Selecting from crystals that contain zinc by band gap

Target band gap 3.89 eV, tolerance 0.10 eV, among 11 crystals that contain zinc. Calculations one candidate at a time, TASK in GPAW. Structures: relaxed with PBE before these calculations.

Listed below, the mean atomic mass of every candidate, known beforehand.

| candidate | structure | mean atomic mass (u) |
|---|---|---|
| ZnCdO2 | P-4m2 | 52.4 |
| ZnSnN2 | R3m | 53.0 |
| ZnIn2O4 | spinel | 51.3 |
| ZnGa2O4 | spinel | 38.4 |
| MgZnSeS | P3m1 | 50.2 |
| ZnTe | wurtzite | 96.5 |
| ZnSe | zinc blende | 72.2 |
| ZnAl2O4 | spinel | 26.2 |
| Zn2SeS | P3m1 | 60.4 |
| MgZnCd2Te4 | I-4 | 103.1 |
| Zn3TeO2 | Cmc2_1 | 59.3 |

Among crystals that contain zinc, those with a higher mean atomic mass have mostly had a smaller band gap in earlier results. The choice follows this trend.

Starting with ZnIn2O4, the band gap comes out as 2.68 eV. A lower mean atomic mass should raise the result. Candidate ZnGa2O4 (38.4 u) gives 3.88 eV. The target was 3.89 eV, and this crystal meets it. Search stopped after two runs.